**Which of the crystals that contain calcium has the wanted formation energy**

Which of 9 crystals that contain calcium has a formation energy of -2.69 eV/atom, within 0.10 eV/atom? The formation energy is calculated for one candidate at a time with MACE-MPA-0 in MACE.

For each candidate, the volume per atom is known from earlier calculations. The values follow.

<table>
<tr><th>candidate</th><th>structure</th><th>volume per atom (Å³)</th></tr>
<tr><td>KCaIBr2</td><td>Pmma</td><td>40.727</td></tr>
<tr><td>SrCaHfTiO6</td><td>F-43m</td><td>12.971</td></tr>
<tr><td>Ca2NbRuO6</td><td>I4/m</td><td>12.314</td></tr>
<tr><td>Ca2IN</td><td>R-3m</td><td>23.117</td></tr>
<tr><td>CaZr2Pb2</td><td>P4/nmm</td><td>28.762</td></tr>
<tr><td>Ca2HfSnO6</td><td>P4mm</td><td>13.917</td></tr>
<tr><td>Ca2LaNbO6</td><td>P4/mmm</td><td>16.223</td></tr>
<tr><td>CaAl2</td><td>cubic Laves</td><td>21.172</td></tr>
<tr><td>CaMn2Ge2</td><td>I4/mmm</td><td>17.511</td></tr>
</table>

The choice is guided by earlier results for crystals that contain calcium. In these, a larger volume per atom mostly comes with a higher formation energy.

1. SrCaHfTiO6 is calculated first. It gives -3.36 eV/atom.
2. Too low. CaMn2Ge2 is chosen next for its larger volume per atom of 17.511 Å³. The result is -0.38 eV/atom.
3. The last two points, joined by a straight line, reach the target near a volume per atom of 13.992 Å³. Ca2HfSnO6 is the nearest candidate left (13.917 Å³). It gives -2.86 eV/atom.
4. Below the target. The search turns to Ca2LaNbO6, whose volume per atom is 16.223 Å³, a larger value. Its result is -2.69 eV/atom.

The crystal meets the target. No further candidates are needed.